Of 15 films that contain gallium, one is sought whose ionisation energy is 5.989 eV, within 0.050 eV. Runs use PBEsol in GPAW 26.7.0, one candidate after another. Values of band gap for the candidates come from earlier calculations and are given below.

| candidate | crystal structure | film | band gap (eV) |
|---|---|---|---|
| GaCuS2(110) | I-42d | 9.4 Å | 1.340 |
| AlGaSe3(010) | Cm | 3.8 Å | 0.927 |
| LiGaS2(100) | Pna2_1 | 6.5 Å | 2.469 |
| LiGaSe2(110) | I-42d | 6.2 Å | 2.343 |
| SrAlGaSe4(100) | P4/nbm | 15.3 Å | 1.917 |
| Ga5Sb4As(100) | I-4 | 19.0 Å | 0.649 |
| GaInSeS(100) | Pmn2_1 | 3.9 Å | 1.100 |
| AlGaInAs3(010) | Cm | 4.1 Å | 1.633 |
| GaInBAs3(11-20) | P3m1 | 7.8 Å | 0.710 |
| AlGa4As5(100) | Imm2 | 4.0 Å | 1.623 |
| Ga4As3P(010) | Cm | 10.1 Å | 0.732 |
| GaAgAsBr(010) | Cc | 12.5 Å | 0.657 |
| Li2Ga2Se3S(010) | Cm | 3.9 Å | 2.759 |
| Cs2Ga2Br3Cl3(110) | Fmm2 | 7.5 Å | 2.563 |
| AlGa2As2P(100) | I-4m2 | 7.9 Å | 1.046 |

In earlier results for films that contain gallium, the ionisation energy was mostly higher where the band gap was larger. This rule, limited to films that contain gallium, informs the selection. Starting with GaCuS2(110), the result is 5.423 eV. Since the value is too low, LiGaSe2(110) is chosen for its larger band gap of 2.343 eV. Its result is 5.929 eV. A straight line through the last two results puts the target at a band gap of about 2.462 eV. Of those left, LiGaS2(100) comes nearest (2.469 eV) and gives 5.993 eV. This crystal is the one sought. The search is complete after three runs.